# Screening crystals of space group P-42m for a chosen band gap

The task is to find which of 12 crystals of space group P-42m has a band gap of 1.8 eV, within 0.1 eV. The band gap is calculated one candidate at a time with r2SCAN+rVV10 in VASP. The structures were not relaxed with the same method. That step had been done with PBEsol beforehand.

Before starting, we already had the mean atomic mass for all candidates, given in the following table.

| candidate | mean atomic mass (u) |
|---|---|
| Al2GaBAs4 | 54.3 |
| ScAl2GaN4 | 28.1 |
| ScAl2BN4 | 20.7 |
| Mg2CdCu3Sb4 | 83.9 |
| AlGa2InP4 | 50.6 |
| Au8SO3 | 138.0 |
| AlGa2InAs4 | 72.6 |
| YAl2InN4 | 39.2 |
| Hf2TiNbO8 | 52.1 |
| Al2GaInN4 | 36.8 |
| TaNbSi2C4 | 47.3 |
| Zr3HfO8 | 48.3 |

For crystals of space group P-42m, earlier results suggest a trend: the mean atomic mass and the band gap tend to move in opposite directions, so those with a higher mean atomic mass mostly have a smaller band gap. This guides which one to pick.

Starting with TaNbSi2C4, the calculated band gap is 0.0 eV.

The result is below the target. I therefore moved to a crystal with a lower mean atomic mass, namely ScAl2GaN4 (28.1 u), which gives 3.5 eV.

A straight line through the last two results puts the target at a mean atomic mass of about 37.4 u. Of the crystals left, Al2GaInN4 comes nearest (36.8 u), and it gives 2.4 eV.

The last two results, joined by a straight line, reach the target at a mean atomic mass near 41.5 u. YAl2InN4 is the nearest remaining candidate, at 39.2 u, and comes out at 1.8 eV.

This crystal is the answer, since its result is within the tolerance of the target.